Sought: a crystal, out of 10 crystals that contain zirconium, whose formation energy is within 0.0800 eV/atom of −0.8723 eV/atom. Method: PBEsol. Program: VASP. One candidate per run.

Earlier calculations give the following values of the mean nearest-neighbour distance for the candidates.

```
candidate     structure  mean nearest-neighbour distance (Å)
ZrHf3Si4           Pmmm                               2.7134
ZrCo2Si6           Immm                               2.3683
ZrHf2WO8          P-4m2                               2.0801
ZrSiGeO6             P2                               1.6984
ZrHf3SiCN2           Pm                               2.3099
ZrCdAu6Se3S3         R3                               2.4371
ZrSiGe2O8            P3                               1.7070
Ba2ZrPbO6          I4/m                               2.2287
ZrPt7Si8             Pm                               2.4403
ZrSi2GeO8          P2/m                               1.8322
```

For crystals that contain zirconium, earlier results indicate that the formation energy is mostly higher when the mean nearest-neighbour distance is larger. This is used to select candidates. Run 1: ZrCdAu6Se3S3, formation energy −0.2535 eV/atom. Too high. Moving to a smaller mean nearest-neighbour distance, Ba2ZrPbO6 (2.2287 Å) is calculated next and gives −2.6332 eV/atom. The straight line through the two latest results reaches the target near a mean nearest-neighbour distance of 2.3829 Å. The nearest candidate left is ZrCo2Si6, at 2.3683 Å, which gives −0.5170 eV/atom. Linear estimate from the last two points: target at a mean nearest-neighbour distance of about 2.3449 Å. Closest remaining candidate: ZrHf3SiCN2, at 2.3099 Å. Result: −1.1503 eV/atom. Search ended without a match. From the results obtained and the search rule, the wanted crystal should have a mean nearest-neighbour distance between 2.3099 Å and 2.3683 Å. No untried candidate falls in this interval. Closest result: ZrHf3SiCN2, with −1.1503 eV/atom.